Among 12 crystals of four elements, which one has a mean nearest-neighbour distance of 2.012 Å, within 0.040 Å? LDA calculations in CP2K are run for one candidate at a time. Candidates and their known mean atomic mass:

```
candidate     structure  mean atomic mass (u)
AlInBiAs            R3m                 106.4
Sc3InB2N6            C2                  29.6
AlGaAsN          P222_1                  46.4
AlIn3Bi2Sb2          Cm                 129.1
CdHgSeS            Pmm2                 106.0
Al2GaInN4         P-4m2                  36.8
Ca6As2PI3          C2/m                  66.8
Al6AsP2N3          P31m                  28.4
InGaZnO4           Imma                  44.8
Sn4PbTe4Se       I4/mmm                 127.1
AlGaSbAs     I2_12_12_1                  73.3
AlIn3AsN3            Pm                  61.0
```

Earlier results for crystals of four elements show that a higher mean atomic mass mostly goes with a larger mean nearest-neighbour distance. This guides the choice.

Al2GaInN4 is calculated first. It gives 1.926 Å.

Too low. Next is a crystal with a higher mean atomic mass, InGaZnO4 at 44.8 u. Result: 2.006 Å.

That matches 2.012 Å. Search done after two runs.